Calculations with PBEsol in VASP are used to find the biaxial strain in the (0001) plane at which Li2TaNbO6 (R-3) has a minimum direct gap of 2.860 eV, within 0.009 eV. The available settings are limited to -2.4, -1.2, 0, +1.2 and +2.4 %.

At 0 %, a value of 2.972 eV is obtained in the first run. A second run at +1.2 % is needed, because the first value is too high and one run gives no direction. It yields 2.916 eV. The last two runs, joined by a straight line, point to about +2.4 %. The nearest setting that can be used is +2.4 %, where 2.863 eV is found. This is within the tolerance, and the search ends after three runs.